Which pressure brings the volume per atom of W3MoTe6S2 (Pm) to 22.78 Å³, within 0.08 Å³, was established by successive vdW-DF-cx calculations with SIESTA 5.4.2. Calculations are available only at 0, 1, 2 and 4 GPa, so the search is confined to these settings.

At 0 GPa, the initial run yields 23.64 Å³. Because pressure lowers the volume per atom, a result that is too high points to the side of the range where 2 GPa lies, and the run at that setting gave 22.72 Å³. This lies within the tolerance, and the search ended there. By interpolation, the value would equal 22.78 Å³ precisely at approximately 1.87 GPa.